The aim was to find which of 12 sodium-doped crystals that contain oxygen had a maximum gap near the Fermi level of 3.226 eV, within 0.100 eV. The maximum gap near the Fermi level was calculated for one candidate at a time with PBE in VASP. The candidates, with their distance to the site's neighbours from earlier calculations, were as follows.

```
candidate   crystal structure                      defect  mean distance to neighbours (Å)
MgAl2O4                spinel  Na-doped, cell of 28 atoms                            2.102
Li2TaNbO6                  R3  Na-doped, cell of 40 atoms                            2.338
Li2HfWO6                   R3  Na-doped, cell of 40 atoms                            2.197
Mg2Al3GaO8               C2/m  Na-doped, cell of 28 atoms                            2.180
LiNbO3                    R-3  Na-doped, cell of 40 atoms                            2.331
Li16Nb2N8O                R-3  Na-doped, cell of 27 atoms                            2.463
SrTiO3       cubic perovskite  Na-doped, cell of 40 atoms                            2.813
Rb2Sn2O3                 R-3m  Na-doped, cell of 28 atoms                            2.923
K2TaNbO6                Fm-3m  Na-doped, cell of 30 atoms                            2.826
LiAlO2               P4_12_12  Na-doped, cell of 32 atoms                            2.218
LiNbWO6                    R3  Na-doped, cell of 36 atoms                            2.388
Mg2NbAlO6                  R3  Na-doped, cell of 40 atoms                            2.289
```

For sodium-doped crystals that contain oxygen, a larger distance to the site's neighbours had mostly gone with a smaller maximum gap near the Fermi level in earlier results, and this was used to decide which candidate to try.

1. The search began with Na-doped Rb2Sn2O3, which gave 1.563 eV.
2. This was too low, so a crystal with a smaller distance to the site's neighbours came next: Na-doped Li16Nb2N8O, whose distance to the site's neighbours was 2.463 Å. It gave 3.293 eV.

This crystal met the target within the tolerance, so the search ended here.